In this protocol the biaxial strain in the (110) plane is varied until the mean nearest-neighbour distance of MgAuPd6 (P4/mmm), calculated with PBEsol in VASP, matches 2.68 Å within 0.01 Å. The setup permits computations at 0, +1.5, +3 and +4.5 %, and no further settings are included in the series.

A first calculation at 0 % gives a value of 2.76 Å. The extreme setting used in the first run produced a value that was too high, which leaves only one side of the range open. The run with +3 % follows and gives 2.70 Å. A straight line through the last two runs reaches the target at about +4.0 %. The nearest available setting is +4.5 %, and there the calculation gives 2.68 Å. That is close enough to the target, so the search stops at this point, having taken three runs.